Target: density of GaIn2N3 (P-3m1) equal to 8.127 g/cm³, tolerance 0.020 g/cm³. Variable: biaxial strain in the (0001) plane. Method: PBEsol. Program: VASP 6.6.1. Runs are available only at the following settings: -2, -1, 0, +1 and +2 %.

First run: setting 0 %, result 8.206 g/cm³.

The current result is too high. It is known that stretching a crystal usually lowers its density. Accordingly, +1 % is chosen next. Result: 8.085 g/cm³.

No available setting meets the tolerance. The target of 8.127 g/cm³ falls between the results for 0 % and +1 %, which are adjacent settings. Closest result: 8.085 g/cm³, with +1 %. A straight line between the two results gives the target at approximately +0.7 %.